## GaN (wurtzite): setting the band gap by shear strain between [1-100] and [11-20]

The question is which shear strain between [1-100] and [11-20] brings the band gap of GaN (wurtzite) to 1.97 eV, within 0.01 eV. Calculations with PBE+D3(BJ) in GPAW answer it. The structures were relaxed beforehand with PBEsol. Runs are possible only at 0, +2.25, +4.5 and +6.75 %.

At +6.75 %, the first result is 1.80 eV. The first setting lay at the edge of the range. The resulting value was too low. The search could only continue in one direction. It continued with +4.5 %. The value there is 1.90 eV. The linear estimate from the last two runs is about +2.9 %. The closest setting on offer is +2.25 %. The result is 1.98 eV. The result lies within the tolerance. No further runs are needed.